Finding the biaxial strain in the (10-10) plane at which CuCSN (P6_3mc) reaches the wanted minimum optical phonon frequency

Using r2SCAN in the unnamed code, we search for the biaxial strain in the (10-10) plane at which the minimum optical phonon frequency of CuCSN (P6_3mc) equals 19.51 cm⁻¹ within 0.60 cm⁻¹. Calculations can be run at -1, -0.5, 0, +0.5 and +1 % and at no other settings.

At 0 %, the first run gives 26.52 cm⁻¹. This is too high, and one run does not show which way to go, so a second run follows at +1 %. It gives 31.19 cm⁻¹. A linear estimate from the last two runs puts the target near −1.50 %. We run at −1 %, the closest available setting, and get 19.32 cm⁻¹. The target, 19.51 cm⁻¹, is met within tolerance. Search complete.